# Finding a crystal with a given maximum atomic spin moment among single layers

Which of 8 single layers has a maximum atomic spin moment of 1.446 μB, within 0.090 μB? We calculate the maximum atomic spin moment for one candidate at a time, with r2SCAN in the unnamed code. We take the structures as relaxed with PBEsol.

Here is the density of states near the Fermi level of each candidate, as known from earlier calculations.

| candidate | DOS within 0.2 eV of the Fermi level (states/eV per atom) |
|---|---|
| CoPd5Br2 | 0.81 |
| MnCrS2Br2 | 0.29 |
| ZrVTeSe3 | 0.40 |
| CrNiS2Br2 | 0.31 |
| NiCuO4 | 0.33 |
| VPd5Br2 | 0.59 |
| NiPd5Br2 | 1.20 |
| Mn2SbPSe6 | 0.23 |

Earlier data on single layers show a trend. Those with a higher density of states near the Fermi level mostly have a smaller maximum atomic spin moment. We let this trend guide the search.

1. We start with CrNiS2Br2. The result is 2.657 μB.
2. Too high. VPd5Br2 has a higher density of states near the Fermi level, 0.59 states/eV per atom. Its result is 1.450 μB.

That matches the target of 1.446 μB, and we stop here after two runs.